We now ask which of 14 crystals of 5 elements has a formation energy of -0.31 eV/atom, within 0.03 eV/atom. The formation energy is calculated with r2SCAN+SOC in the unnamed plane-wave code, one candidate at a time. The table below lists the mean atomic mass of each candidate, which is already known.

```
candidate	structure	mean atomic mass (u)
Ta2V2Si4As3P	I4mm	69
CaCu2SiSeS3	Cm	46
ZnCu2SiSeS3	Cm	49
ZnCu2PbSe2S2	Fmm2	78
Li2ZnSiSe2S2	C2	41
LiCuHgPbTe4	I-4	124
ZnAu2SiSe2S2	C2	89
BeCu2SiSeS3	Cm	42
Nb2V2Si4As3P	I4mm	55
ZnAg2SiSe2S2	C2	66
Sr4Sn2BiSbP4	I4mm	87
ZnCu2SiSe2S2	C2	55
Ga3InSb2AsP	Cm	84
Cd2SiGeAs2P2	C2	67
```

In earlier results for crystals of 5 elements, crystals whose mean atomic mass is higher mostly have a formation energy that is higher. This gives us a reasonable order in which to try the candidates.

We begin with ZnAg2SiSe2S2, which gives -0.52 eV/atom. That lies below the target, so we look for a higher mean atomic mass. The choice is Ga3InSb2AsP, whose mean atomic mass is 84 u, and the result is -0.30 eV/atom. That matches the target of -0.31 eV/atom, so this is the crystal we wanted, and the search is complete after two runs.